This entry records the search for the biaxial strain in the (0001) plane at which the band gap of ZnPbI4 (P3m1) reaches 1.371 eV, within 0.004 eV. Each run is a PBE+D3(BJ) calculation performed in VASP. Calculations are available only at the following settings: -2.4, -1.2, 0, +1.2 and +2.4 %.

The search begins at −2.4 %, where the result is 1.340 eV. At the extreme setting used first, the value was too low. This leaves only the settings on one side to be tried. The run at 0 % gives 1.396 eV. A straight line through the last two runs reaches the target at about −1.1 %. The nearest available setting is −1.2 %, which gives 1.372 eV. This value meets the target of 1.371 eV within the tolerance, which concludes the search.